**Finding the strain along [100] under uniaxial stress that gives HfTi2CN2 (Imm2) the required mean nearest-neighbour distance**

This search finds the strain along [100] under uniaxial stress that brings the mean nearest-neighbour distance of HfTi2CN2 (Imm2) to 2.1365 Å, with a tolerance of 0.0005 Å. All runs were done with PBEsol in SIESTA 5.4.2. For this question, the choice is limited to -1, -0.5, 0, +0.5 and +1 %, since those are the only settings at which runs are possible.

The first run, at 0 %, gives 2.1380 Å. The current value is too high, and stretching a crystal usually moves its atoms apart. This points to -1 % as the next setting. The run gives 2.1327 Å. The last two runs suggest, by a straight line, a setting of about -0.28 %. At -0.5 %, the closest available, the result is 2.1354 Å. Between the neighbouring settings -0.5 % and 0 % the result passes through the target of 2.1365 Å, but neither setting lands inside the tolerance. The best available is -0.5 %, giving 2.1354 Å. A straight-line estimate places the crossing near -0.29 %.

The runs described above are listed here in the order in which they were carried out.

| strain (%) | mean nearest-neighbour distance (Å) |
|---|---|
| 0 | 2.1380 |
| -1 | 2.1327 |
| -0.5 | 2.1354 |